Target degree of spin polarisation near the Fermi level within a set of crystals that contain cobalt

This section searches 11 crystals that contain cobalt for one with a degree of spin polarisation near the Fermi level of 77.9 % within 3.0 %. Each candidate's degree of spin polarisation near the Fermi level is calculated in turn with LDA, using CP2K 2026.2. Note on method: the structures were relaxed with PBE ahead of, and independently of, the calculations reported here. The table below lists the known mean atomic mass of each candidate.

```
candidate	mean atomic mass (u)
Al3Co4Si (R3)	43.1
CoAg (WC type)	83.4
Al2CoNi (P4/mmm)	42.9
Co4Cu3Ag (I4/mmm)	66.8
Fe4Co (Fmmm)	56.5
Mn3CoSi4 (R3)	42.0
ZrCoH3 (Cmcm)	30.6
CoCu3Ag (Imm2)	71.5
Al2CoAg (P4/mmm)	55.2
Fe2CoNi (P4/mmm)	57.3
Co2B (I4/mcm)	42.9
```

For crystals that contain cobalt, previous results indicate that the degree of spin polarisation near the Fermi level is mostly higher where the mean atomic mass is higher, and the search makes use of this.

Starting with Al2CoNi gives a degree of spin polarisation near the Fermi level of 12.4 %. The result lies below the target. The next choice, CoCu3Ag, has a higher mean atomic mass of 71.5 u and gives 68.3 %. This is too low, so a crystal with a higher mean atomic mass comes next: CoAg, whose mean atomic mass is 83.4 u. It gives 76.9 %. This crystal is therefore the one being looked for.